Which of the crystals of space group Pnma has the wanted density

The question is which of 11 crystals of space group Pnma has a density of 4.665 g/cm³, within 0.300 g/cm³. The density is calculated for one candidate at a time with PBEsol in VASP. The candidates and their known mean atomic masses are:

```
candidate	mean atomic mass (u)
TiIrSi	89.39
CaCl2	36.99
Ca2In	64.99
TaVO5	44.56
ZrSi	59.65
CaZrO3	35.86
LiNiPO4	22.94
YbH2	58.36
KPbBr3	97.20
TaIrSi	133.75
FeAs	65.38
```

Earlier results for crystals of space group Pnma show that those with a higher mean atomic mass mostly have a higher density. This guides the choice of the next candidate.

First candidate: ZrSi, with a density of 5.723 g/cm³.

Too high, so I pick TaVO5, whose mean atomic mass is lower at 44.56 u. Its result is 4.478 g/cm³.

So this is the crystal that fits the target of 4.665 g/cm³. The search ends after two runs.